At what biaxial strain in the (001) plane does the density of CsI (rock salt) reach 3.80 g/cm³, within 0.02 g/cm³? Calculations with MACE-MPA-0 in MACE 0.3.16 answer the question. Runs were possible at a fixed set of values, namely -3, -1.5, 0, +1.5 and +3 %.

We start at +3 %. The result is 3.55 g/cm³. The value stands too low at this point. Because stretching a crystal usually lowers its density, the right move is clear. The search goes to +1.5 %. There it finds 3.63 g/cm³. A straight line through the last two runs reaches the target at about -1.7 %. The nearest available setting is -1.5 %, which gives 3.80 g/cm³. The value at -1.5 % is 3.80 g/cm³, close enough to 3.80 g/cm³. The whole search needed three runs.